Using PBE in the unnamed plane-wave code, I look for the pressure at which the lattice parameter a of LiInO (C2/m) equals 6.15 Å, within 0.02 Å. You can choose among 0, 2, 4 and 8 GPa, since these are the settings at which runs can be done.

I begin with 0 GPa, which yields 6.44 Å. The value so far is too high. Since pressure usually shortens the lattice parameters, I know which side to search on, and I try 2 GPa next. It gives 6.35 Å.

The linear estimate from the last two runs is about 6.4 GPa. I use 8 GPa, the nearest available setting, which gives 6.14 Å. That is close enough to 6.15 Å, and the search ends.